# Search over biaxial strain in the (001) plane for the wanted in-plane stress of Ag2Se (antifluorite)

For Ag2Se (antifluorite), we are looking for the biaxial strain in the (001) plane that gives an in-plane stress of −0.23 GPa within 0.04 GPa. Each run is a PBE calculation in the unnamed plane-wave code. For now, the set of settings we can run is limited to -2.4, -1.2, +1.2 and +2.4 %.

We started at +2.4 % and got 0.47 GPa.

Our current value is too high, and more stretching needs more tensile stress. That tells us which side to search, so the next setting was +1.2 %, giving 0.16 GPa.

Following a straight line through the last two runs, the target should be near −0.3 %. At −1.2 %, the nearest setting available, we get −0.11 GPa.

From the last two points, a straight line hits the target at roughly −2.3 %. The closest setting on offer is −2.4 %, with a result of −0.25 GPa.

This is close enough to the target of −0.23 GPa, and we stop after four runs.

Here are all the runs so far, in the order they were made.

```
strain (%),in-plane stress (GPa)
2.4,0.47
1.2,0.16
-1.2,-0.11
-2.4,-0.25
```